## Worked problem: a target Debye temperature among crystals that contain zirconium

The task is to find, among 15 crystals that contain zirconium, one with a Debye temperature of 382.0 K within 20.0 K. Each candidate is calculated in turn with LDA in GPAW.

Given data: the volume per atom of every candidate, taken from earlier calculations.

| candidate | volume per atom (Å³) |
|---|---|
| ZrHfGe2 (P4/mmm) | 19.07 |
| ZrZnCu2 (Heusler) | 13.86 |
| Ca2ZrPbO6 (P4/mmm) | 13.69 |
| BaSrZrSnO6 (F-43m) | 13.55 |
| ZrHfGe2O8 (I-4) | 10.08 |
| ZrTaCN (P4/mmm) | 11.10 |
| ZrC (rock salt) | 12.42 |
| BaSrZrTiO6 (F-43m) | 12.86 |
| ScZrCo4Si4 (Cmmm) | 12.94 |
| LiZrSiP (P4/nmm) | 14.97 |
| ZrVC2 (P4/mmm) | 10.57 |
| Zr3HfO8 (C222) | 13.68 |
| Sr2ZrPbO6 (P4/mmm) | 14.02 |
| Sr2ZrSnO6 (Fm-3m) | 13.23 |
| ZrRu (CsCl type) | 16.42 |

Earlier results for crystals that contain zirconium show that those with a larger volume per atom mostly have a lower Debye temperature. This guides the choice of the next candidate. First comes ZrVC2. Its Debye temperature is 808.5 K. Too high. Next is ZrRu, chosen for its larger volume per atom of 16.42 Å³, and it gives 386.2 K. That matches the target of 382.0 K, and the search stops after two runs.